**Screening crystals of space group Pm that contain arsenic for a target bulk modulus**

We search 14 crystals of space group Pm that contain arsenic for one with a bulk modulus of 62.7 GPa. A deviation of up to 1.0 GPa is accepted. Each candidate is calculated in turn with PET-OMAD-S in UPET. Earlier calculations give the mean nearest-neighbour distance of each candidate. The table lists them.

```
candidate	mean nearest-neighbour distance (Å)
In2AsP	2.57
AlGaIn2Sb2As2	2.55
AlIn5Sb4As2	2.67
AlGa4In3As8	2.49
Al3GaSbAs2P	2.44
Al2In2Sb3As	2.63
Al2Ga2InAs3P2	2.42
Ga5InSb2As4	2.50
TaNb3BiAsP2	2.57
AlIn3Sb2As2	2.60
Al3Ga2In3As8	2.49
Ag6AsPS8	2.27
Al4Ga4SbAs7	2.46
Ga5InAs4N2	2.20
```

Earlier results for crystals of space group Pm that contain arsenic show a pattern. Those with a larger mean nearest-neighbour distance mostly have a lower bulk modulus. This guides our choice among them.

The first crystal tried is Al2In2Sb3As. The result is 48.7 GPa.

This is below the target. A smaller mean nearest-neighbour distance should help. In2AsP has a mean nearest-neighbour distance of 2.57 Å, and its result is 58.9 GPa.

By a straight line through the last two results, the target lies near a mean nearest-neighbour distance of 2.55 Å. We take AlGaIn2Sb2As2, whose mean nearest-neighbour distance of 2.55 Å is closest among those left. It gives 51.3 GPa.

AlGaIn2Sb2As2 did not bring the value closer to the target. The rule of thumb fails in this case. So the mean nearest-neighbour distance does not settle everything. We go on with the search. Since the result is too low, the next candidate has a smaller mean nearest-neighbour distance. It is Ga5InSb2As4, whose mean nearest-neighbour distance is 2.50 Å. The calculation gives 54.4 GPa.

A linear estimate from the last two results points to a mean nearest-neighbour distance of about 2.37 Å. The closest remaining candidate is Al2Ga2InAs3P2, with 2.42 Å. Its result is 68.0 GPa.

A linear estimate suggests a mean nearest-neighbour distance of about 2.45 Å. No remaining candidate is closer to this than Al4Ga4SbAs7, at 2.46 Å. The calculation gives 63.0 GPa.

This value is close enough to 62.7 GPa. The search is complete after six runs.